## Finding the strain along [100] under uniaxial stress at which Sr2ScNbO6 (I4/m) reaches a target volume per atom

The question addressed here is which strain along [100] under uniaxial stress brings the volume per atom of Sr2ScNbO6 (I4/m) to 12.876 Å³, to within 0.020 Å³, and it is answered by a series of WC calculations with SIESTA 5.4.2. Only the settings -1.5, 0, +1.5 and +3 % are admissible in the runs, which means that the search proceeds over these values alone.

We begin at 0 %, where the calculation yields 12.990 Å³.

As the current result is too high and stretching a crystal usually gives it more volume, the search continues on the side this indicates, with -1.5 %. That run gives 12.889 Å³.

With this value inside the tolerance, the search is complete after two runs.